## Biaxial strain in the (001) plane as a control parameter for the density of RbErO2 (R-3m)

Aim of this experiment: find the biaxial strain in the (001) plane that brings the density of RbErO2 (R-3m) to 6.94 g/cm³ (tolerance 0.02 g/cm³). Method: r2SCAN, as implemented in the unnamed code. The runs can only be carried out at the following settings: -1, 0, +1 and +2 %.

The starting point is 0 %, with a result of 7.04 g/cm³. Known from physics: stretching a crystal usually lowers its density. With the current value too high, the search moves to +2 % and obtains 6.83 g/cm³.

A straight line through the two latest points gives about +1.0 %. We run the nearest available setting, +1 %, and get 6.93 g/cm³. Since this value is within the tolerance, we stop here, after three runs.

The table below lists every run described above, in the order in which it was made.

```
strain (%)  density (g/cm³)
0                      7.04
2                      6.83
1                      6.93
```